I search for the share of Ni replaced by Ag that gives MgNiSb (half-Heusler) a heat capacity at 300 K of 23.97 J/(K·mol of atoms) (tolerance 0.06 J/(K·mol of atoms)), calculating with PET-OMAD-S in UPET 0.3.1. Runs are possible at 0, 25, 50, 75 and 100 % only, so I have to work with those points.

The first setting I try is 75 %. Result: 24.57 J/(K·mol of atoms). The value is above the target, but one point is not enough to know which way to go. At 100 % I get 24.93 J/(K·mol of atoms). Taking the last two points as a straight line puts the target at roughly 33 %, so I go to 25 %, the nearest setting. It gives 23.95 J/(K·mol of atoms). Close enough to 23.97 J/(K·mol of atoms). I stop the search after three runs.